**Solving for thickness of a film with (110) faces: the work function of TiAlCoRu (F-43m)**

We look for the thickness of a film with (110) faces that brings the work function of TiAlCoRu (F-43m) to 4.591 eV within 0.004 eV, using r2SCAN+rVV10 in the unnamed plane-wave code. Only 4.2, 6.3, 8.3 and 10.4 Å are available as settings for the runs.

A first run at 4.2 Å returns 4.656 eV.

The run at the extreme setting returns a value above the target. This leaves settings on one side only, and the next candidate there is 8.3 Å. It yields 4.583 eV.

The target lies between the results at 4.2 Å and 8.3 Å, so we run at 6.3 Å, between them. It gives 4.593 eV.

We accept this result, since it falls within the tolerance around the target 4.591 eV. The search ends after three runs.